Finding the biaxial strain in the (100) plane that sets the maximum zone-centre phonon frequency without LO shift of ZnCdSeS (Pmm2)

This search looks for the biaxial strain in the (100) plane at which ZnCdSeS (Pmm2) has a maximum zone-centre phonon frequency without LO shift of 269.27 cm⁻¹, within 0.40 cm⁻¹. Each run uses r2SCAN in the unnamed plane-wave code. Runs are available only at 0, +0.75, +1.5 and +2.25 %.

The search starts at +0.75 %. The result is 266.60 cm⁻¹. This is too low. One run does not show which way to go, so a second run is made at 0 %. It gives 269.28 cm⁻¹.

This value lies close enough to the target of 269.27 cm⁻¹. The search is complete. An exact value of 269.27 cm⁻¹ would lie at about +0.003 %, by interpolation between the runs.